Using MEAM in LAMMPS, we searched for the biaxial strain in the (010) plane at which MnFe2 (Fmmm) has a mean nearest-neighbour distance of 2.4421 Å, within 0.0030 Å. Only -1.6, -0.8, 0 and +0.8 % are available as settings for the runs.

We started at 0 %. This gives 2.4800 Å. The current result is too high. Because stretching a crystal usually moves its atoms apart, the search moved to -1.6 %, which gave 2.4425 Å. The search stops here, since the result matches 2.4421 Å within the tolerance.